The question is which share of Se replaced by S brings the mean nearest-neighbour distance of Se (P3_221) to 2.346 Å, within 0.030 Å. Calculations with PBE+D3(BJ) in the unnamed plane-wave code answer it. The available settings are limited to 0, 33.3, 66.7, 83.3 and 100 %.

First run, at 33.3 %: 2.270 Å. The result falls short of the target, but one point does not fix the direction. Second run at 83.3 %: 2.112 Å. By a linear estimate the target lies at about 9 %. The next run is at the nearest available setting, 0 %: 2.441 Å. Settings 0 % and 33.3 % are neighbours, and the target 2.346 Å falls between their results. Both lie outside the tolerance, so no setting is accepted. 33.3 % comes closest, with 2.270 Å. By linear interpolation the target corresponds to roughly 18 %.